We search 13 crystals of space group I-42d for a crystal with a bulk modulus of 51 GPa, accepting deviations up to 1 GPa. Each candidate is calculated separately with WC in SIESTA. The table below gives, for each candidate, the volume per atom obtained in earlier calculations.

\begin{tabular}{lr}
\hline
candidate & volume per atom (Å³) \\
\hline
MgSnAs2 & 28.14 \\
GaCuTe2 & 27.58 \\
ZnGeAs2 & 22.79 \\
InAlSb2 & 32.04 \\
GaCuSe2 & 22.15 \\
InAgS2 & 24.19 \\
MgSiAs2 & 23.80 \\
CdSnSb2 & 34.86 \\
AlInAs2 & 25.64 \\
MgGeAs2 & 25.27 \\
GaAgTe2 & 30.20 \\
ZnSnSb2 & 31.91 \\
ZnSiAs2 & 21.59 \\
\hline
\end{tabular}

For crystals of space group I-42d, earlier results indicate that a larger volume per atom mostly comes with a lower bulk modulus, so the next candidate is picked accordingly.

The calculation for ZnSiAs2, the first candidate, yields 83 GPa.

Since the result lies above the target, we turn to a crystal with a larger volume per atom, namely CdSnSb2 at 34.86 Å³. It gives 43 GPa.

From the last two results on a straight line, the target lies at about 32.21 Å³ in volume per atom. The run on InAlSb2 (32.04 Å³) gives 49 GPa.

The straight line through the last two results hits the target near 31.10 Å³ in volume per atom. Of the crystals left, ZnSnSb2 is nearest, with 31.91 Å³. It comes out at 48 GPa.

For ZnSnSb2 the result departs from the target instead of approaching it, so the volume per atom cannot be all that matters. The search goes on from here. To raise the value toward the target, a crystal with a smaller volume per atom is chosen next: GaAgTe2, at 30.20 Å³, which gives 52 GPa.

Since the value falls inside the tolerance, the search ends here with this crystal as the one sought.